I want to know at which pressure the band gap of Ca3SbN (Pm-3m) reaches 0.882 eV, within 0.007 eV. I answer this with G0W0@PBE calculations in VASP. The crystal structures were relaxed beforehand with PBEsol, not with the method used here. The available runs cover 0, 1.5, 3 and 4.5 GPa and nothing in between.

Starting at 0 GPa, I obtain 0.975 eV. My first run used a setting at one end of the available range, and the value came out too high. That left only the settings on one side. I ran 1.5 GPa next, and it gave 0.930 eV.

The linear estimate from the last two points is 3.1 GPa. I take 3 GPa as the nearest available setting. It gives 0.877 eV. That meets the target: at 3 GPa the value is 0.877 eV, reached after three runs.